Finding the biaxial strain in the (001) plane that gives Al3Ga2As3P2 (Cm) a chosen minimum direct gap

Calculations with PBE in Quantum ESPRESSO are used to find the biaxial strain in the (001) plane at which Al3Ga2As3P2 (Cm) has a minimum direct gap of 1.177 eV, to within 0.040 eV. At settings other than 0, +1.2, +2.4 and +3.6 %, no runs could be done.

We start at 0 %, which gives 1.520 eV.

With the first run at the limit of the range and its value too high, only the settings on the far side were left to try. +2.4 % came next and gave 1.247 eV.

The last step was in the right direction but too short. Continuing to +3.6 % gives 1.071 eV.

Both +2.4 % and +3.6 % miss the target of 1.177 eV, one from above and one from below, and no setting lies between them. The closer one is +2.4 %, which gave 1.247 eV. Drawing a straight line between the two results gives about +2.9 % for the target.

The following table gives every run from this section in the order of calculation.

| strain (%) | minimum direct gap (eV) |
|---|---|
| 0 | 1.520 |
| 2.4 | 1.247 |
| 3.6 | 1.071 |